The task is to find, among 10 single layers, a crystal with an effective hole mass of 0.578 mₑ, within 0.030 mₑ. Each candidate is calculated in turn with PBE in VASP 6.6.1. Earlier work has given us the band gap for all candidates, shown in the following table.

| candidate | band gap (eV) |
|---|---|
| SiPS3 | 1.52 |
| SrO | 1.98 |
| Hf4Se5S3 | 0.71 |
| MgCl2 | 6.00 |
| LaSnSbTe4 | 0.69 |
| ZnCdI4 | 2.22 |
| Ga2NCl | 2.15 |
| GeI2 | 2.10 |
| Zr2TeSe3 | 0.31 |
| GeSn2SeS5 | 1.10 |

In earlier results for single layers, band gap and effective hole mass mostly rise together: a larger band gap tends to mean a larger effective hole mass.

1. We start with LaSnSbTe4, whose effective hole mass comes out as 0.292 mₑ.
2. With the result below the target, the next choice is ZnCdI4, which has a larger band gap of 2.22 eV. Its result is 0.584 mₑ.

This is close enough, so the search ends with this crystal after two runs.